For Ge8TeSe5S2 (Pm), the question is which strain along [100] under uniaxial stress gives a minimum direct gap of 0.56 eV, to within 0.01 eV. It is answered with rev-vdW-DF2 calculations in VASP 6.6.1. Runs can be performed only at -2, -1, 0, +1 and +2 %.

A first run at +1 % yields 0.70 eV. Too high, but a single run cannot show which way to go. A second run at -1 % gives 0.60 eV. From the last two runs, a linear estimate places the target at roughly -1.8 %. The run at -2 %, the nearest setting, yields 0.56 eV. That is close enough to 0.56 eV, and the search finishes here.

All runs described above are listed below in the order in which they were carried out.

```
strain (%)  minimum direct gap (eV)
1                              0.70
-1                             0.60
-2                             0.56
```